**Selecting from films with (110) faces that contain nitrogen by surface energy**

The task is to find which of 10 films with (110) faces that contain nitrogen has a surface energy of 0.94 J/m², within 0.02 J/m². The surface energy is calculated for one candidate at a time, with PET-OMat-S in UPET.

Earlier calculations provide the mean nearest-neighbour distance for each of the candidates, which we collect in the table below.

| candidate | crystal structure | film | mean nearest-neighbour distance (Å) |
|---|---|---|---|
| LuYN2(110) | P4/mmm | 7.1 Å | 2.332 |
| ScAlN2(110) | P4/mmm | 6.4 Å | 2.077 |
| Ti2SnBrN3(110) | P4/mmm | 10.8 Å | 2.146 |
| YAl2N3(110) | Cmc2_1 | 15.0 Å | 1.939 |
| HfTi2N3(110) | I4/mmm | 4.4 Å | 2.099 |
| BN(110) | zinc blende | 5.1 Å | 1.488 |
| HfTiCN(110) | P4/mmm | 4.4 Å | 2.103 |
| ZrHfNbN3(110) | I4mm | 8.9 Å | 2.193 |
| ZrTiN2(110) | P4/mmm | 8.9 Å | 2.136 |
| YScN2(110) | P4/mmm | 21.3 Å | 2.302 |

Among films with (110) faces that contain nitrogen, a larger mean nearest-neighbour distance has mostly gone together with a lower surface energy in earlier results. This trend, which we apply only within films with (110) faces that contain nitrogen, guides our choice. For the first candidate, YAl2N3(110), the calculation gives 1.54 J/m². The value is too high. A larger mean nearest-neighbour distance should help, so we take ZrTiN2(110), whose mean nearest-neighbour distance is 2.136 Å, and obtain 1.04 J/m². A linear estimate based on the last two results gives a mean nearest-neighbour distance of about 2.175 Å, and ZrHfNbN3(110), with 2.193 Å, is closest among the remaining candidates. Its result is 1.15 J/m². With ZrHfNbN3(110), the value moved away from the target instead of towards it, which shows that the mean nearest-neighbour distance is not the only factor. We continue the search. Since the result is above the target, we turn to a crystal with a larger mean nearest-neighbour distance, namely YScN2(110) (2.302 Å). It gives 0.93 J/m². This crystal satisfies the target of 0.94 J/m², which ends the search.